### Screening crystals that contain cadmium for a target Young's modulus

Using SevenNet-l3i5 in SevenNet 0.13.0, we look for a crystal with a Young's modulus of 49.5 GPa, within 2.0 GPa, among 13 crystals that contain cadmium. The candidates are calculated one by one. Earlier calculations give the formation energy of each candidate, listed in the table below.

\begin{tabular}{lr}
\hline
candidate & formation energy (eV/atom) \\
\hline
CdPbF4 (P4/mmm) & -2.3152 \\
YCd4PO4 (P4/mmm) & -1.2508 \\
Ca2ZnCdSe4 (P4/mmm) & -1.1731 \\
Cd6Te3Se2S (Cm) & -0.5319 \\
MnCdS2 (Pmn2\_1) & -0.6004 \\
CdFeIrPb (P4mm) & 0.4772 \\
Cd2Hg2SeS3 (Cm) & -0.3962 \\
Mg2ZnCdO4 (R3m) & -1.9005 \\
Zn3Cd2Se2S3 (R3m) & -0.6950 \\
ZnCd4HgTe3Se3 (Cm) & -0.4680 \\
MgZnCdTe3 (P3m1) & -0.6005 \\
Be3CdTe4 (P-43m) & -0.3600 \\
Be2Cd3Te5 (R3m) & -0.3608 \\
\hline
\end{tabular}

Among crystals that contain cadmium, earlier results show the Young's modulus mostly falling as the formation energy rises: a higher formation energy usually means a lower Young's modulus. This guides the search. First we calculate ZnCd4HgTe3Se3 and obtain 33.6 GPa. The value is too low, so we choose Zn3Cd2Se2S3, which has a lower formation energy of −0.6950 eV/atom. The calculation gives 49.6 GPa. This lies within the tolerance of the target, so we have found our crystal.